**Search for the biaxial strain in the (0001) plane that gives WMoTeS3 (P3m1) a target volume per atom**

Sought: the biaxial strain in the (0001) plane at which the volume per atom of WMoTeS3 (P3m1) reaches 19.43 Å³, within 0.04 Å³. This is answered by calculations with PBE+D3(BJ) in VASP. Only the settings -0.8, 0, +0.8 and +1.6 % can be used for runs.

At 0 %, the first result is 18.93 Å³. The value so far is too low. Since stretching a crystal usually gives it more volume, +0.8 % was run next. It gave 19.17 Å³. A straight line through the two latest results meets the target at about +1.67 %. The setting +1.6 % is taken as nearest and gives 19.43 Å³. This is close enough to the target. The search was completed in three runs.